### Finding the biaxial strain in the (0001) plane that gives WMo2 (CdI2 type) a chosen strain normal to the plane

We asked at which biaxial strain in the (0001) plane the strain normal to the plane of WMo2 (CdI2 type) reaches -0.410 %, to within 0.090 %, and answered this with EAM calculations in LAMMPS 22 Jul 2025. Only the settings -1, -0.5, +0.5 and +1 % are accessible in these calculations.

At -0.5 %, the first calculation yields 0.471 %. Our value is too high. We know that a crystal that is stretched in a plane usually gets thinner across it, so the next setting to try is +1 %, and it yields -0.864 %. Fitting a straight line to the last two points gives an estimate of about +0.49 %. The next run is at the nearest available setting, +0.5 %, and gives -0.442 %. This is within the tolerance, so the search is complete.